This section seeks, among 12 crystals that contain zirconium, one whose Young's modulus is 50 GPa within 7 GPa. Each candidate is calculated in turn with MACE-MPA-0+D3(BJ) in MACE. Earlier calculations give the formation energy of each candidate, as listed below.

| candidate | structure | formation energy (eV/atom) |
|---|---|---|
| Zr3Ge3N8 | Imm2 | -0.7061 |
| KLaZr2O6 | Pmm2 | -3.3775 |
| ZrHf3O8 | R-3m | -3.6916 |
| ZrTi3Ni4Ge4 | P-43m | -0.6786 |
| ZrHf2Ti2S10 | C2 | -1.5527 |
| Zr2TiSe3S3 | P3m1 | -1.4108 |
| Zr2HfTiO8 | C222 | -3.4862 |
| BaCaZr2O6 | Fm-3m | -3.3765 |
| Mg4ZrTiO8 | C2/m | -3.1057 |
| Zr3Si3N8 | P-6 | -1.1798 |
| Ba3ZrHf2O9 | Cmmm | -3.5701 |
| ZrPtS4 | P3m1 | -1.0155 |

As earlier results for crystals that contain zirconium show, those with a higher formation energy tend to have a lower Young's modulus, which serves as a guide in choosing candidates.

Starting with Zr2TiSe3S3, the calculation gives 58 GPa.

The result is too high, so the next candidate should have a higher formation energy: Zr3Si3N8, at -1.1798 eV/atom, which gives 46 GPa.

This crystal is therefore the one that was sought.